Goal: find, among 13 crystals of space group Cm, a crystal whose transverse speed of sound is within 0.100 km/s of 2.318 km/s. The transverse speed of sound of each candidate is calculated separately with PBE in GPAW 26.7.0.

Earlier calculations give the mean nearest-neighbour distance of each candidate, listed below.

```
candidate       mean nearest-neighbour distance (Å)
TaNbP2                                       2.5375
SiGe3Sn2                                     2.5152
Al4SbAsP2                                    2.4374
Al3Ga3Bi2SbAs3                               2.5643
Li2TiCu2S4                                   2.3288
Na2Bi2TeS3                                   2.8684
Si11Ge                                       2.3723
GeSnTeS                                      2.6763
Ge3TeSeS                                     2.6164
Sc2AlInN4                                    2.1713
Zn2CdSe2S                                    2.4403
AlGa5As6                                     2.4909
GeSnS2                                       2.6100
```

For crystals of space group Cm, earlier results indicate that the transverse speed of sound is mostly lower where the mean nearest-neighbour distance is larger. The choice of candidates follows this trend.

Candidate 1, TaNbP2, yields 3.586 km/s. Above target, so the search moves to GeSnTeS, with a larger mean nearest-neighbour distance (2.6763 Å), and obtains 1.907 km/s. A straight line through the last two results puts the target at a mean nearest-neighbour distance of about 2.6423 Å. Of the remaining crystals, Ge3TeSeS comes nearest (2.6164 Å) and gives 1.989 km/s. To bring the value up, Al3Ga3Bi2SbAs3 is chosen for its smaller mean nearest-neighbour distance of 2.5643 Å. It yields 2.309 km/s. Al3Ga3Bi2SbAs3 meets the target with 2.309 km/s, after four runs.